Search over pressure for InP (wurtzite). Goal: minimum direct gap 1.370 eV ± 0.009 eV. Each run uses GLLB-SC in GPAW. All crystal structures come from a prior relaxation with PBE. The available settings are limited to 0, 0.5, 1 and 1.5 GPa.

At 1.5 GPa the result is 1.426 eV.
Run one sat at the edge of the available settings and came out too high. With one side left to search, 0.5 GPa is next. Result: 1.311 eV.
From a straight line through the two latest results, the target is expected near 1.01 GPa. At 1 GPa, the nearest setting available, the result is 1.369 eV.
This is within tolerance. The search ends.